Runs with SevenNet-0 in SevenNet 0.13.0 are used to find the strain along [001] under uniaxial stress at which SiGe2SnO8 (Immm) reaches a density of 5.654 g/cm³. A deviation of up to 0.010 g/cm³ is accepted. The runs are limited to 0, +1.5, +3 and +4.5 %.

The first run, at 0 %, gives 5.793 g/cm³. The current value is too high. The next setting follows from physics, because stretching a crystal usually lowers its density. We choose +1.5 %. It yields 5.723 g/cm³. By a linear estimate, the target lies at about +3.0 %. The next run is at +3 %, the nearest available setting. It yields 5.654 g/cm³. This falls within the tolerance of the target value, 5.654 g/cm³. The search ends after three runs.